# Finding the biaxial strain in the (0001) plane that gives Cd (hcp) the in-plane stress we want

So, for Cd (hcp): which biaxial strain in the (0001) plane brings its in-plane stress to -1.390 GPa, to within 0.200 GPa? We'll work it out with PBE, using GPAW. Keep in mind that the choices are -2, -1, +1 and +2 %. We can't do a run at any other setting.

Starting at +1 %, we get 1.128 GPa. So far the result is too high. The physics helps here: more stretching needs more tensile stress. Following that, we pick -2 %, which comes out at -2.929 GPa.

A straight line through the last two runs hits the target at about -0.9 %. The nearest setting we can use is -1 %, which gives -1.507 GPa. So we're within the tolerance, and that ends the search.